Finding the biaxial strain in the (11-20) plane at which Re3N (P-6m2) attains a target volume per atom

I searched for the biaxial strain in the (11-20) plane at which the calculated volume per atom of Re3N (P-6m2) equals 12.602 Å³ within 0.020 Å³. All runs used PBEsol in VASP. Only a fixed set of settings could be run, namely 0, +1, +2 and +3 %.

At 0 %, the first calculation yielded 12.127 Å³.

The last result was too low, and because stretching a crystal usually gives it more volume, the following run used +1 %. It returned 12.279 Å³.

From a straight line through the previous two runs, I estimated about +3.1 %. The nearest setting available was +3 %, where the value came out as 12.605 Å³.

This is within the tolerance, so the search ended there after three runs.